Setting the mean nearest-neighbour distance of C (diamond) by share of C replaced by Ge

For C (diamond), the share of C replaced by Ge is varied until the mean nearest-neighbour distance equals 1.56 Å within 0.05 Å. Each run is a PBE calculation in CP2K. Only the settings 0, 25, 62.5, 75 and 100 % can be run.

The first run, at 75 %, gives 2.20 Å. Too high. To establish the direction, the next run is at 62.5 %, which gives 2.11 Å. The result moved toward the target but did not reach it, so the search continues to 25 %, which gives 1.73 Å. From a straight line through the two latest results, the target falls at roughly 8 %. The closest available setting is 0 %. It yields 1.55 Å. The result meets the target of 1.56 Å within tolerance. The search ends after four runs.